Which of 16 crystals that contain calcium has a mean nearest-neighbour distance of 2.85 Å, within 0.05 Å? We calculate the mean nearest-neighbour distance for one candidate at a time with r2SCAN in the unnamed plane-wave code. Below, the candidates are listed with their known mean atomic mass.

```
candidate,structure,mean atomic mass (u)
Ca3GeO,Imma,41.8
BaCaZnN2,Cmcm,54.2
CaSi2,CdI2 type,32.1
SrCa4O5,C2/m,32.8
CaPd4O8,R-3m,45.7
Ca2GaOsO6,Fm-3m,43.6
Ca2SeS,P-6m2,47.8
Cs4Ca4SbAs2P,I4mm,82.9
CaCu2S2,P-3m1,46.3
Ca3PbF8,Pm-3m,40.0
CaCd,CsCl type,76.2
CsCaBr3,cubic perovskite,82.5
Ca3Ag2AuSb2P,Pm,89.7
Ba2SrCaAg4Bi4,C2/m,139.1
CaSb2O6,P-31m,42.2
CaHf2PbO6,Imm2,70.0
```

Within crystals that contain calcium, earlier results show that the mean nearest-neighbour distance is mostly larger when the mean atomic mass is higher. Candidates are chosen with this in mind. We start with Ca3GeO and obtain a mean nearest-neighbour distance of 2.51 Å. The value is too low. CaHf2PbO6, with a higher mean atomic mass of 70.0 u, comes next and gives 2.15 Å. CaHf2PbO6 went the wrong way relative to the target. The mean atomic mass does not tell the whole story, so the search continues. Since the value is below the target, the next choice is Ba2SrCaAg4Bi4, whose mean atomic mass is higher at 139.1 u. The result is 3.06 Å. The value is too high. Ca3Ag2AuSb2P, with a lower mean atomic mass of 89.7 u, comes next and gives 2.83 Å. This is the crystal the search was looking for.